Pressure as a control on the mean nearest-neighbour distance of Li2TaNbO6 (R3)

Using LDA in SIESTA, we look for the pressure that brings the mean nearest-neighbour distance of Li2TaNbO6 (R3) to 1.917 Å, within 0.001 Å. Here the calculation accepts only a few settings, namely 0, 1.5, 3, 4.5 and 6 GPa.

Our first setting is 0 GPa. It gives 1.922 Å.

The last value is too high, and pressure usually brings the atoms closer together. So we step to 3 GPa, where the calculation returns 1.913 Å.

A linear estimate from the last two runs points to about 1.7 GPa. We run at 1.5 GPa, the closest setting we have, and get 1.918 Å.

This result meets the target within the tolerance, and the search ends.